### Biaxial strain in the (001) plane as a control on the mean nearest-neighbour distance of TiVO4 (Pmc2_1)

We sought the biaxial strain in the (001) plane at which the mean nearest-neighbour distance of TiVO4 (Pmc2_1) reached 1.818 Å to within 0.001 Å, using PBEsol calculations in GPAW 26.7.0. The search was limited to the settings for which runs were possible, namely -0.75, 0, +0.75 and +1.5 %.

The search began at +0.75 %, with a result of 1.822 Å. The value was too high. Since stretching a crystal usually moves its atoms apart, the next run used 0 %, which gave 1.818 Å. It was within the tolerance, so the search stopped there.